For Zr3HfO8 (Pmm2), we seek the biaxial strain in the (001) plane at which the minimum direct gap comes to 4.270 eV within 0.010 eV, using PBE calculations in SIESTA. Structural relaxation preceded these calculations and used PBEsol. Calculations are available only at -3, -2, -1 and 0 %, so the answer must be chosen from these settings.

The search begins at 0 % with a value of 4.188 eV. The opening run, at the outermost setting, returned a value that is too low. The remaining candidates all lie on one side of it, so -1 % follows, with a result of 4.249 eV.

Moving on in the same direction to -2 % gives 4.309 eV, since the previous step had not gone far enough. The target of 4.270 eV falls between the results for the neighbouring settings -2 % and -1 %, yet both miss it by more than the tolerance. The nearest result is 4.249 eV for -1 %. Linear interpolation places the target at about -1.3 %.